The question is which of 10 crystals of space group I-4 has a minimum direct gap of 1.345 eV, to within 0.100 eV. To answer it, we calculate the minimum direct gap candidate by candidate, using revTPSS in VASP 6.6.1. Before we start, it helps to look at the volume per atom of each candidate. These values come from earlier calculations:

| candidate | volume per atom (Å³) |
|---|---|
| AlGa4As5 | 22.9 |
| LiAgB2O4 | 8.6 |
| LiAgB2Se4 | 18.3 |
| LiAgB2S4 | 15.4 |
| Ga4InAs5 | 23.9 |
| ZrHfGe2O8 | 10.6 |
| AlGaIn2P4 | 23.0 |
| LiAgB2Te4 | 23.4 |
| ZrHfSi2O8 | 9.8 |
| ZrHfTi2O8 | 10.7 |

Here is a helpful pattern from earlier results: among crystals of space group I-4, the minimum direct gap mostly falls as the volume per atom rises. So we let the volume per atom guide our choice. We start with ZrHfSi2O8. Its minimum direct gap comes out as 4.588 eV. Since the result is too high, the next candidate should have a larger volume per atom. We take Ga4InAs5 (23.9 Å³) and get 0.415 eV. We are below the target, which points to a smaller volume per atom. The next candidate is LiAgB2Se4, with a volume per atom of 18.3 Å³, and it gives 2.106 eV. We are above the target, which points to a larger volume per atom. The next candidate is AlGaIn2P4, with a volume per atom of 23.0 Å³, and it gives 1.569 eV. The value is above the target. We move to a larger volume per atom and pick LiAgB2Te4, with 23.4 Å³, which gives 1.321 eV. This crystal meets the target of 1.345 eV, so no more candidates need to be checked. In total the search took five runs.